Here the target is a volume per atom of 27.20 Å³ for Si4GeSn5 (Imm2), within 0.05 Å³, and the quantity we vary is the biaxial strain in the (001) plane. Calculations are done with PET-OMat-S in UPET. Keep in mind that calculations are available only at -3, -2, -1 and 0 %, so the answer has to be one of these settings.

The first run, at 0 %, gives 28.23 Å³. So far the result is too high. Recall that stretching a crystal usually gives it more volume. Following that, we try -1 % next and obtain 27.89 Å³. Drawing a straight line through the last two results, we expect the target at about -3.0 %. The nearest setting we can use is -3 %, and it gives 27.21 Å³. The result lies within the tolerance, and we are done.